## Matching a required volume per atom within a set of crystals with the rock-salt structure

Using r2SCAN in GPAW 26.7.0, calculate the volume per atom of 9 crystals with the rock-salt structure one by one until one comes to 18.310 Å³ within 0.400 Å³.

Known mean atomic mass for all candidates:

\begin{tabular}{lr}
\hline
candidate & mean atomic mass (u) \\
\hline
NiH & 30 \\
FeSe & 67 \\
ZnO & 41 \\
SiC & 20 \\
GeC & 42 \\
NbC & 52 \\
SnC & 65 \\
TiC & 30 \\
GeAs & 74 \\
\hline
\end{tabular}

For crystals with the rock-salt structure, a higher mean atomic mass has mostly gone with a larger volume per atom in earlier results. This guides the choice here.

1. Run 1: GeC, with a volume per atom of 10.264 Å³.
2. Too low, so next a crystal with a higher mean atomic mass: GeAs (mean atomic mass 74 u), which gives 19.367 Å³.
3. From a linear estimate the target should lie at a mean atomic mass of about 70 u. The nearest candidate still untried is FeSe, at 67 u, which gives 18.141 Å³.

Search finished with FeSe, at 18.141 Å³, after three runs.